Which of 10 crystals that contain lithium has a band gap of 6.592 eV, to within 0.300 eV? The band gap is calculated for one candidate at a time, with G0W0@r2SCAN in VASP. The crystal structures had been relaxed with r2SCAN before these calculations were carried out. The table below lists the mean atomic mass of each candidate, which is already known.

```
candidate  structure  mean atomic mass (u)
Li2SnF6         P321                    27
LiInSe2        I-42d                    70
Li4SiGeS6         P1                    27
LiScO2      I4_1/amd                    21
Li2PbF6         P321                    37
LiAlO2      I4_1/amd                    16
LiAlS2         I-42d                    25
LiGaSe2        I-42d                    59
Li2ZrF6        P-31m                    24
LiN3            C2/m                    12
```

For crystals that contain lithium, previous calculations suggest that as the mean atomic mass rises, the band gap tends to fall. We choose the next candidate on that basis. For Li2ZrF6, the first candidate, the calculated band gap is 11.091 eV. To bring the value down, we pick a crystal with a higher mean atomic mass: LiGaSe2, at 59 u. This gives 3.758 eV. The result is below the target, so we move to a crystal with a lower mean atomic mass. We choose Li2PbF6 (37 u), which gives 6.783 eV. The target of 6.592 eV is met within the tolerance, so this is the crystal we wanted.